The task is to find the biaxial strain in its plane at which SnSe (single layer) has an ionisation energy of 4.251 eV, to within 0.030 eV. I use HSE06@PBE in GPAW for the runs. Before these calculations, I relaxed the crystal structures with PBEsol. In this workflow I am limited to the settings -2, -1, 0, +1 and +2 %.

At −2 %, the first calculation yields 4.085 eV. Run one was made at the extreme setting and fell short of the target. With the remaining settings all on one side, 0 % came next. Its result was 4.321 eV. The straight line through the last two results crosses the target at about −0.6 %. At the nearest setting, −1 %, I get 4.195 eV. This search found no setting within the tolerance. The target, 4.251 eV, lies between the results of the neighbours −1 % and 0 %. I keep −1 % as the closest, with 4.195 eV, and a linear estimate between the two gives about −0.6 %.